### How the biaxial strain in the (001) plane can bring La (fcc) to a wanted Fermi velocity

The aim of this part is to find the biaxial strain in the (001) plane at which the Fermi velocity of La (fcc) reaches 4.47 ×10⁵ m/s, to within 0.02 ×10⁵ m/s, using WC calculations in Elk 10.4.9. For the structures, I used geometries that had been relaxed earlier with PBEsol. Only the settings -2, -1, 0, +1 and +2 % were available for the runs.

Starting at 0 %, the calculation returns 4.68 ×10⁵ m/s.

Since the value is too high and a single run cannot tell which direction to move in, a second run at +1 % was needed, and it gives 4.58 ×10⁵ m/s.

According to a straight line through the last two points, the target lies at about +2.1 %. The nearest setting that can be used is +2 %, which gives 4.48 ×10⁵ m/s.

As this falls within the allowed deviation from 4.47 ×10⁵ m/s, the search stopped here, having taken three runs in total.